My question here is simple: what share of Ag replaced by Pd brings the entropy at 298 K of Ag (fcc) to 35.9 J/(K·mol of atoms), give or take 0.1 J/(K·mol of atoms)? To find out, I ran PBEsol calculations in VASP 6.6.1. Only the following settings could be computed: 0, 25, 50, 75 and 100 %.

The first calculation, at 50 %, comes out at 37.5 J/(K·mol of atoms).
The result is too high, and I do not yet know which way to turn. At 0 %, I get 41.3 J/(K·mol of atoms).
Drawing a straight line through the last two results, I expect the target near 71 %. I ran the closest available setting, 75 %, and got 36.1 J/(K·mol of atoms).
Still not there, although the trend is right. A step further, to 100 %, gives 35.9 J/(K·mol of atoms).
Since this is within the tolerance, there was no need for another run.

The following table collects each of the runs mentioned so far, from first to last.

```
share replaced (%),entropy at 298 K (J/(K·mol of atoms))
50,37.5
0,41.3
75,36.1
100,35.9
```